Searching over the biaxial strain in its plane for a wanted mean nearest-neighbour distance in LiBr (single layer)

The target for LiBr (single layer) is a mean nearest-neighbour distance of 2.563 Å, within 0.003 Å. The setting to find is the biaxial strain in its plane, and PBEsol calculations in SIESTA are used for it. The available settings are 0, +0.8, +1.6 and +3.2 %, and no others.

The search begins at +0.8 %, with a result of 2.547 Å.

So far the result is too low. We know that stretching a crystal usually moves its atoms apart. That points to +1.6 %, which gives 2.564 Å. This meets the target, and we stop.